Target for Mg2ZnCdO4 (P4/mmm): a maximum zone-centre phonon frequency without LO shift of 561.4 cm⁻¹, within 3.0 cm⁻¹. I vary the biaxial strain in the (100) plane and calculate each setting with PBE in VASP. The settings available to me are -1.5, -1, -0.5 and 0 %, and no others.

Run 1, at 0 %, gives 542.9 cm⁻¹. Result of the first run too low, and that run used the extreme setting at its end of the range. So I can only move one way. -1 % gives 568.9 cm⁻¹. A straight line through the last two runs reaches the target at about -0.71 %. The nearest available setting is -0.5 %, which gives 555.7 cm⁻¹. Search finished with no setting inside the tolerance. -1 % and -0.5 % sit next to each other and their results enclose 561.4 cm⁻¹. The better of the two is -0.5 %, giving 555.7 cm⁻¹. A straight line through both results crosses 561.4 cm⁻¹ at about -0.72 %.